The task is to find the biaxial strain in the (001) plane at which TiO2 (I4_1/amd) has a band gap of 2.199 eV, within 0.030 eV. For this, calculations are made with LDA (VWN) in FLEUR. Before these calculations, the crystal structures had been relaxed with PBEsol. For this question, the settings at which runs can be carried out are -3, -1.5, 0, +1.5 and +3 %, and no others.

The search is started at +3 %, where 1.790 eV is obtained. A value that is too low was found at the first setting, which lies at the edge of the available range. All remaining candidates are on one side of it. 0 % is therefore chosen, and the result is 2.034 eV. By a linear estimate through the last two points, about −2.0 % would be needed. The run is therefore made at −1.5 %, the nearest available setting, and gives 2.202 eV. The required accuracy has been reached, and the search is finished with three runs.

The runs are collected in the following table in the order in which they were carried out.

| strain (%) | band gap (eV) |
|---|---|
| 3 | 1.790 |
| 0 | 2.034 |
| −1.5 | 2.202 |